Screening crystals of two elements for a target minimum direct gap

Among 11 crystals of two elements, a crystal with a minimum direct gap of 1.34 eV, within 0.10 eV, is sought. The candidates are calculated individually with G0W0@PBEsol in VASP. The geometries were not optimised in these runs but taken from relaxations performed with r2SCAN+D3(BJ).

The mean atomic mass of each candidate is already known and is listed below.

| candidate | structure | mean atomic mass (u) |
|---|---|---|
| SiSe2 | Ibam | 62.0 |
| BrF3 | Cmc2_1 | 34.2 |
| RuO4 | C2/c | 33.0 |
| GaSe | P-6m2 | 74.3 |
| BiI | C2/m | 167.9 |
| HfSe2 | CdI2 type | 112.1 |
| AuCl3 | P2_1/c | 75.8 |
| SnSe2 | Ibam | 92.2 |
| GaSe | R3m | 74.3 |
| BiBr | C2/m | 144.4 |
| HfS2 | CdI2 type | 80.9 |

Earlier results for crystals of two elements show that those with a higher mean atomic mass mostly have a smaller minimum direct gap. This relation guides the choice of the next candidate.

For the first candidate, HfSe2, the minimum direct gap comes out as 2.24 eV. The last value being too high, BiBr follows, with a higher mean atomic mass of 144.4 u. It returns 1.36 eV. This crystal therefore meets the requirement, and the search concludes after two runs.